Which biaxial strain in the (0001) plane brings the minimum direct gap of YAlO3 (R-3c) to 7.00 eV, within 0.02 eV? HSE06@PBE calculations in GPAW 26.7.0 give the answer. Structures come from an earlier relaxation with PBEsol. Runs are possible only at 0, +0.75, +1.5 and +2.25 %.

Starting at 0 % gives 7.08 eV. Because the first run already sits at the end of the available range and its result is too high, the search continues on the one remaining side with +0.75 %, which yields 7.01 eV. The result is within tolerance, which ends the search after two runs.